The search covers 12 crystals of space group R3m and seeks an effective electron mass of 0.11 mₑ, within 0.02 mₑ. The effective electron mass of each candidate is calculated separately with PBE in Quantum ESPRESSO 7.5.

The minimum direct gap of the candidates, as obtained in earlier calculations, is summarised in the following table.

```
candidate  minimum direct gap (eV)
Al4InSb5                     0.627
ScInN2                       1.265
Zn7Te5Se2                    0.536
SrMgTeSe                     1.786
Ga5As4P                      0.362
Al8AsP7                      2.254
Si7GeC8                      3.007
Cd7SeS6                      0.647
CaTiO3                       3.176
MgZn4SeS4                    1.705
Y3Sc3GaN7                    1.022
Ge2SnN4                      0.746
```

Earlier results for crystals of space group R3m show that those with a larger minimum direct gap mostly have a larger effective electron mass. This guides the choice of candidates.

The calculation for Ga5As4P, taken first, yields 0.03 mₑ.

To raise the value, the next candidate is Cd7SeS6, with a larger minimum direct gap of 0.647 eV. Its result is 0.10 mₑ.

With this result the search for a crystal matching 0.11 mₑ is complete.